**Finding the strain along [1-100] under uniaxial stress at which Si3Ge3N8 (P-6) reaches a wanted volume per atom**

We look for the strain along [1-100] under uniaxial stress at which Si3Ge3N8 (P-6) has a volume per atom of 11.43 Å³ (to within 0.01 Å³), using PBEsol in GPAW. Runs can be performed at -1.5, 0, +1.5 and +3 %, but not at any intermediate setting.

Our first run is at 0 % and gives 11.50 Å³. The value we have is too high, and stretching a crystal usually gives it more volume. This places the next run at -1.5 %, which returns 11.43 Å³. The run at -1.5 % gives 11.43 Å³ and meets the target, so the search ends after two runs.